Which of these 10 crystals of three elements comes to a mean nearest-neighbour distance of 1.9927 Å, within 0.0400 Å? Each is calculated in turn with PBE using VASP 6.6.1.

The candidates and their known mean atomic masses are as follows.

| candidate | structure | mean atomic mass (u) |
|---|---|---|
| LuFeTe3 | cubic perovskite | 122.72 |
| LiBiI4 | Imma | 120.59 |
| TaWGe2 | R-3m | 127.51 |
| ZrTi4N5 | R-3m | 35.27 |
| Y2InN3 | I4/mmm | 55.78 |
| In3BiO6 | R3 | 64.94 |
| Zn3Cd3As4 | P-42m | 83.31 |
| Mg3ZnO4 | P-43m | 25.29 |
| Mg3Zn5O8 | C2 | 32.99 |
| LiLaAg | P-6m2 | 84.57 |

Earlier results for crystals of three elements show that those with a higher mean atomic mass mostly have a larger mean nearest-neighbour distance. This guides the choice among the candidates.

The first candidate is LuFeTe3, with a mean nearest-neighbour distance of 2.7878 Å. The result is above the target. We turn to ZrTi4N5, whose mean atomic mass is lower at 35.27 u, and obtain 2.1481 Å. To lower the result, we choose Mg3ZnO4, whose mean atomic mass of 25.29 u is lower. The calculation gives 1.9918 Å. With a value this close to the target of 1.9927 Å, this crystal is the answer, found after three runs.